A target effective electron mass among crystals of space group P4mm

We look for a crystal among 10 crystals of space group P4mm whose effective electron mass is 0.45 mₑ, to within 0.02 mₑ. Candidates are calculated one by one with PBE+D3(BJ) in VASP. Earlier calculations provide the minimum direct gap for all candidates. They are collected here.

| candidate | minimum direct gap (eV) |
|---|---|
| MgSnO3 | 1.341 |
| MgSn5O6 | 1.549 |
| AgSbO2 | 1.056 |
| LiSbBr2F2 | 1.434 |
| AlCuCl2F2 | 0.895 |
| As2IBrO2 | 1.235 |
| LiBiO2 | 1.671 |
| LaBiSe2Cl2 | 1.371 |
| Sr2SnPbF8 | 3.427 |
| CaSnO2 | 1.751 |

We rely on a trend seen in earlier results for crystals of space group P4mm. Those with a larger minimum direct gap mostly have a larger effective electron mass.

1. The search begins with As2IBrO2, and the result is 0.27 mₑ.
2. Since the value falls short of the target, CaSnO2 was taken next because of its larger minimum direct gap of 1.751 eV. The result is 0.40 mₑ.
3. Too low. Moving to a larger minimum direct gap, the search takes Sr2SnPbF8, at 3.427 eV, which returns 0.66 mₑ.

No candidate was found. Going by the results collected and the rule used to choose candidates, a crystal that meets the target would have a minimum direct gap between 1.751 eV and 3.427 eV. None of the candidates still untried falls there. The best result, 0.40 mₑ, belongs to CaSnO2.